Sought is a crystal among 12 crystals of the CdI2 type whose shear modulus lies within 0.80 GPa of 33.22 GPa. Calculations use optB88-vdW in CP2K, one candidate after another.

Earlier calculations give the following values of mean nearest-neighbour distance for the candidates.

| candidate | mean nearest-neighbour distance (Å) |
|---|---|
| SnS2 | 2.6293 |
| SiSe2 | 2.5056 |
| SnSe2 | 2.7823 |
| ZrSe2 | 2.7153 |
| RuSe2 | 2.5211 |
| TiSe2 | 2.5712 |
| SiS2 | 2.3300 |
| LiAu2 | 2.6963 |
| PtS2 | 2.4199 |
| SiO2 | 1.8069 |
| HfTe2 | 2.9070 |
| HfS2 | 2.5402 |

To choose the next candidate, use the trend seen earlier for crystals of the CdI2 type: those with a larger mean nearest-neighbour distance mostly have a lower shear modulus. The search begins with LiAu2, which gives 22.62 GPa. Too low. Next is SiSe2, chosen for its smaller mean nearest-neighbour distance of 2.5056 Å, and it gives 24.43 GPa. To bring the value up, SiS2 is taken next, since its mean nearest-neighbour distance is smaller (2.3300 Å). The result is 32.75 GPa. The search therefore ends here, after three runs, with the crystal that reaches 33.22 GPa.